Crystals of two elements screened for a target band gap

Which of 10 crystals of two elements has a band gap of 3.10 eV, to within 0.20 eV? Candidates are calculated one after another with PBEsol in Quantum ESPRESSO 7.5. The crystal structures had been relaxed with PBE before these calculations were performed.

For all candidates, the mean atomic mass is available in advance, as shown below.

```json
[
  {"candidate": "SiGe", "structure": "R-3m", "mean atomic mass (u)": 50.4},
  {"candidate": "TaB", "structure": "rock salt", "mean atomic mass (u)": 95.9},
  {"candidate": "InAg2", "structure": "Pmm2", "mean atomic mass (u)": 110.2},
  {"candidate": "Ag3Au", "structure": "R-3m", "mean atomic mass (u)": 130.1},
  {"candidate": "GeO2", "structure": "R32", "mean atomic mass (u)": 34.9},
  {"candidate": "Ni5Pt", "structure": "Pmmm", "mean atomic mass (u)": 81.4},
  {"candidate": "SiO2", "structure": "C2", "mean atomic mass (u)": 20.0},
  {"candidate": "Rh2O3", "structure": "R-3c", "mean atomic mass (u)": 50.8},
  {"candidate": "NbC", "structure": "rock salt", "mean atomic mass (u)": 52.5},
  {"candidate": "SiO2", "structure": "Pna2_1", "mean atomic mass (u)": 20.0}
]
```

Earlier results for crystals of two elements show that those with a higher mean atomic mass mostly have a smaller band gap. This trend guides the choice of the next candidate.

The search begins with TaB, for which the calculated band gap is 0.00 eV.

Too low. The search turns to Rh2O3, whose mean atomic mass of 50.8 u is lower, and finds 0.51 eV.

With the value too low, SiO2 (C2) is chosen next for its lower mean atomic mass of 20.0 u. The calculation returns 5.68 eV.

The straight line defined by the last two results meets the target at a mean atomic mass of approximately 35.4 u. The next calculation is therefore for GeO2, whose mean atomic mass of 34.9 u is the closest available, and it gives 3.13 eV.

The deviation from the target is within the tolerance, which identifies this crystal as the one sought.